### Tuning the volume per atom of ScAlN2 (I4_1/amd) by biaxial strain in the (001) plane

The volume per atom of ScAlN2 (I4_1/amd) should come to 10.132 Å³, within 0.020 Å³. The biaxial strain in the (001) plane that achieves this is sought with PBEsol in VASP 6.6.1. Runs are possible only at -0.8, 0, +0.8 and +1.6 %.

The first run, at 0 %, gives 9.900 Å³. Current value: too low. It is known that stretching a crystal usually gives it more volume. Accordingly, +0.8 % comes next and gives 10.012 Å³. From the last two runs, a linear estimate gives roughly +1.66 %. +1.6 % is the nearest setting on offer, and it yields 10.126 Å³. This lies within the tolerance. Done in three runs.